Finding the strain along [001] under uniaxial stress that gives HfWO5 (C2/m) a chosen minimum direct gap

Using r2SCAN in VASP 6.6.1, we will search for the strain along [001] under uniaxial stress at which the minimum direct gap of HfWO5 (C2/m) comes to 2.46 eV, allowing a deviation of 0.01 eV. In this tutorial, the only settings we can run are -0.5, 0, +0.5 and +1 %.

Starting at 0 %, the result is 2.48 eV.

Since the result is too high and a single run cannot show the direction, we try -0.5 % next, which gives 2.46 eV.

We are now within the tolerance, which ends the search after two runs.